Among 11 crystals of the CsCl type, the aim is a linear thermal expansion coefficient at 300 K of 6.8 ×10⁻⁶/K (tolerance 0.3 ×10⁻⁶/K). Candidates are calculated one by one using PET-OMAD-S in UPET. Earlier calculations give the bulk modulus of each candidate:

```
candidate  bulk modulus (GPa)
YAl                      60.6
YIr                     134.1
FeSi                    240.0
AlRh                    190.3
TaV                     169.9
InPd                    126.5
YRh                     110.4
TaNb                    159.7
ReW                     329.1
VW                      234.9
NbW                     216.4
```

For crystals of the CsCl type, a smaller linear thermal expansion coefficient at 300 K has mostly been found together with a higher bulk modulus, and the selection relies on this.

First, YIr is calculated, yielding 8.9 ×10⁻⁶/K.

Since the value lies above the target, we choose TaV, a crystal with a higher bulk modulus (169.9 GPa). It returns 8.5 ×10⁻⁶/K.

From a straight line through the latest two points, the target corresponds to a bulk modulus of about 322.0 GPa. We calculate ReW (329.1 GPa), the closest match, and obtain 6.6 ×10⁻⁶/K.

This is the crystal sought, and the search ends after three runs.